An ionisation energy of 5.37 eV, within 0.05 eV, was sought among 9 films that contain cadmium by calculating one candidate at a time with PBEsol in VASP. For each candidate, the band gap is known from previous calculations and is shown in the table below.

| candidate | crystal structure | film | band gap (eV) |
|---|---|---|---|
| MgZnCdTe3(10-10) | P6_3mc | 7.7 Å | 1.66 |
| Cd5Se2S3(010) | Cm | 8.4 Å | 1.53 |
| MgCd2Te3(010) | Imm2 | 13.7 Å | 1.59 |
| CdPbTeSe(11-20) | P3m1 | 9.2 Å | 1.32 |
| V2CdO6(010) | C2/m | 3.6 Å | 2.50 |
| Cd2SnTeSe2(11-20) | P-3m1 | 4.2 Å | 1.31 |
| Na2CdSnSe4(010) | C2/m | 4.0 Å | 2.07 |
| MgCdTeS(11-20) | – | 8 Å, Te at the surface | 1.34 |
| CdBiBrO2(010) | P2_1/m | 8.4 Å | 2.82 |

For films that contain cadmium, earlier results indicate that the ionisation energy is mostly higher where the band gap is larger. This was taken into account when the candidates were chosen. The search was begun with Na2CdSnSe4(010), for which 5.62 eV was obtained. This result is too high, so a candidate with a smaller band gap was taken next: MgZnCdTe3(10-10), with a band gap of 1.66 eV. It gave 5.36 eV. This crystal was therefore identified as the one sought, after two runs.